I search 10 films with (100) faces for an electron affinity of 2.96 eV ± 0.09 eV, calculating one candidate after another with HSE06@PBE in GPAW 26.7.0. All calculations start from structures relaxed with PBEsol.

The table below lists the band gap of every candidate, taken from earlier calculations.

```
candidate       crystal structure    film  band gap (eV)
Al2GaP3(100)                I-4m2   5.8 Å            1.1
Na2MgCl4(100)                Pbam  13.7 Å            5.3
HfSnS4(100)                  P2_1   6.2 Å            2.5
LiGaSeS(100)               Pmn2_1   3.9 Å            3.4
Al5As4P(100)                  I-4  17.8 Å            0.8
HfO2(100)                  rutile  12.0 Å            5.9
Cd2HgSe2S(100)               Imm2   6.4 Å            2.0
GaIn2P3(100)                I-4m2   4.0 Å            2.3
Mg3Se2S(100)                I-4m2   4.1 Å            4.1
CaHgF4(100)                  Cmmm  10.9 Å            3.9
```

Guide for the choice: in earlier results for films with (100) faces, crystals with a larger band gap have mostly had a smaller electron affinity.

I start with Al5As4P(100), which gives 4.19 eV.

Too high. I pick HfSnS4(100), with a larger band gap of 2.5 eV, and get 4.81 eV.

Against the rule of thumb, HfSnS4(100) moved the value away from the target. The band gap does not decide everything. To bring the result down, a candidate with a larger band gap is needed. The next calculation is for HfO2(100), with a band gap of 5.9 eV, and gives 3.02 eV.

It matches the target of 2.96 eV, and I stop after three runs.